Among 11 crystals of three elements, which one has a transverse speed of sound of 1.51 km/s to within 0.10 km/s? We calculate the transverse speed of sound with PET-OMAD-S in UPET, taking one candidate at a time.

The table below gives the mean atomic mass of each candidate, which is known beforehand.

| candidate | mean atomic mass (u) |
|---|---|
| LuRu2Sn (Heusler) | 123.95 |
| Y2Sc3N5 (I4/mmm) | 38.27 |
| NbW2Mo (Imm2) | 139.13 |
| Pd4TeSe7 (R3) | 92.17 |
| AlIn2As3 (P3m1) | 80.23 |
| Na6CdI8 (Fm-3m) | 84.37 |
| TaVAl6 (Cmmm) | 49.22 |
| Si5Ge3Sn4 (Cm) | 69.43 |
| GaInSe2 (R-3m) | 85.62 |
| TiCoSb (half-Heusler) | 76.19 |
| Ba4BiSb (I4mm) | 146.68 |

For crystals of three elements, earlier results indicate that the transverse speed of sound is mostly lower where the mean atomic mass is higher. The choice of candidates follows this trend.

1. Our first calculation is for Si5Ge3Sn4, and the result is 2.44 km/s.
2. Since the value is too high, we choose Pd4TeSe7, which has a higher mean atomic mass of 92.17 u. The calculation yields 1.64 km/s.
3. The result lies above the target, and we therefore turn to a crystal with a higher mean atomic mass: LuRu2Sn, whose mean atomic mass is 123.95 u. It gives 2.51 km/s.
4. Contrary to the rule of thumb, LuRu2Sn takes us further from the target. The mean atomic mass evidently does not decide the matter alone, and we continue. We are above the target, so a crystal with a higher mean atomic mass comes next. For Ba4BiSb, with 146.68 u, the value is 1.55 km/s.

The result agrees with the target within the tolerance, so the search ends with this crystal.